Finding the biaxial strain in the (001) plane that gives TaCo3Ru3W (P4mm) a set mean nearest-neighbour distance

Using r2SCAN in GPAW, we searched for the biaxial strain in the (001) plane giving a mean nearest-neighbour distance of 2.5925 Å for TaCo3Ru3W (P4mm), to within 0.0010 Å. Runs were possible only at -1.5, -0.75, 0, +0.75 and +1.5 %.

At 0 %, the first result was 2.5903 Å. So far the value had been too low. As stretching a crystal usually moves its atoms apart, the search continued at +1.5 %, where the result was 2.5991 Å. The results at 0 % and +1.5 % bracketed the target. A run at +0.75 %, between the two, gave 2.5960 Å. The target of 2.5925 Å fell between the results of two adjacent settings, 0 % and +0.75 %. Neither was within the tolerance, so the search found no setting. The closest result, 2.5903 Å, came from 0 %. A linear estimate placed the target near +0.29 %.